# Search over biaxial strain in the (001) plane for a given mean nearest-neighbour distance in Al2CoAg (P4/mmm)

For Al2CoAg (P4/mmm), the biaxial strain in the (001) plane that gives a mean nearest-neighbour distance of 2.5242 Å, within 0.0010 Å, is sought here with PBEsol in VASP 6.6.1. Calculations can be carried out only at the following settings: -3, -2, -1 and 0 %.

A first run at -3 % yields 2.5134 Å. Because stretching a crystal usually moves its atoms apart, a value that is too low indicates which side to search next. The choice is -2 %, giving 2.5247 Å. That result lies within the tolerance, so the search stops here after two runs. By interpolation, the setting for exactly 2.5242 Å is about -2.04 %.